Which of 10 crystals of space group F-43m that contain platinum has an elastic constant C44 of 67.4 GPa, within 2.0 GPa? The elastic constant C44 is calculated with MACE-MPA-0 in MACE, one candidate at a time. Earlier calculations give the volume per atom of each candidate:

```
candidate,volume per atom (Å³)
Fe2PtPb,16.322
MnGaAgPt,15.652
GaFe2Pt,13.571
ZnGaAgPt,15.907
LiAlPtSn,16.598
GaFeNiPt,13.646
CdPtRhBi,19.286
LiGaAgPt,15.523
MnAgPtSn,17.406
CuAgPtSn,16.903
```

Among crystals of space group F-43m that contain platinum, earlier results show that a larger volume per atom mostly goes with a lower elastic constant C44, and the choice follows this.

For GaFe2Pt, the first candidate, the elastic constant C44 is 95.7 GPa. Above target, so the search moves to a larger volume per atom: MnGaAgPt at 15.652 Å³ gives 64.2 GPa. From the last two results, a straight line points to a volume per atom near 15.441 Å³. Running LiGaAgPt, at 15.523 Å³, gives 36.8 GPa. This time the rule fails: LiGaAgPt moves away from the target, so more than volume per atom is at play. The search proceeds. Since the result falls short of the target, GaFeNiPt follows, with a smaller volume per atom of 13.646 Å³, and yields 68.4 GPa. With a result matching 67.4 GPa, this crystal is the one looked for. It took four runs.